Among 10 crystals of space group R3c, one with an elastic constant C33 of 168.2 GPa, within 10.0 GPa, is to be found. Candidates are calculated one at a time with PBEsol in GPAW. The candidates and their formation energy, taken from earlier calculations:

| candidate | formation energy (eV/atom) |
|---|---|
| GaInS3 | -0.581 |
| ScAlO3 | -3.308 |
| AlInSe3 | -0.625 |
| AlGaS3 | -0.853 |
| MgSiO3 | -2.691 |
| AlInO3 | -2.311 |
| AlInS3 | -0.830 |
| CdSnO3 | -1.487 |
| AlGaSe3 | -0.622 |
| ZnSiO3 | -2.117 |

Earlier results for crystals of space group R3c show that those with a higher formation energy mostly have a lower elastic constant C33. This was used to guide the choice.

The search starts with AlGaSe3, for which an elastic constant C33 of 134.0 GPa is obtained.

Too low. Next comes AlInS3, whose formation energy is lower (-0.830 eV/atom). Result: 138.4 GPa.

Linear estimate: a formation energy of about -2.239 eV/atom. Nearest remaining candidate: AlInO3, at -2.311 eV/atom. Result: 256.6 GPa.

The last two results, joined by a straight line, point to a formation energy of about -1.203 eV/atom. Nearest among those left is CdSnO3 (-1.487 eV/atom), which gives 199.7 GPa.

A straight line through the last two results puts the target at a formation energy of about -1.031 eV/atom. Of those left, AlGaS3 comes nearest (-0.853 eV/atom) and gives 171.8 GPa.

The crystal sought has been found.